### Screening films that contain fluorine by ionisation energy

Goal: an ionisation energy of 10.42 eV, to within 0.20 eV. The candidates are 8 films that contain fluorine. HSE06 calculations in the unnamed code are run for one at a time.

Each candidate has a known mean nearest-neighbour distance. These values come from earlier calculations and are listed below.

| candidate | crystal structure | film | mean nearest-neighbour distance (Å) |
|---|---|---|---|
| Ca2SF2(11-20) | P-3m1 | 9.7 Å | 2.386 |
| La2SeNF(110) | C2/m | 15.1 Å | 2.452 |
| CaF2(311) | fluorite | 11.4 Å | 2.242 |
| Sr2NF(001) | Fd-3m | 13.2 Å | 2.558 |
| BaMgF4(010) | Cmc2_1 | 21.9 Å | 2.080 |
| BaNiF6(11-20) | R-3m | 11.0 Å | 1.894 |
| SrGeF6(110) | Fm-3m | 14.9 Å | 1.868 |
| BaAgSeF(100) | P4/nmm | 6.5 Å | 2.582 |

The choice is guided by earlier results. In films that contain fluorine, a larger mean nearest-neighbour distance mostly comes with a lower ionisation energy.

For Ca2SF2(11-20), the first candidate, the calculation gives 5.22 eV. That is too low. So a crystal with a smaller mean nearest-neighbour distance comes next: BaNiF6(11-20), whose mean nearest-neighbour distance is 1.894 Å. It gives 10.45 eV. Close enough. This is the crystal with a result near 10.42 eV, and no more candidates are needed.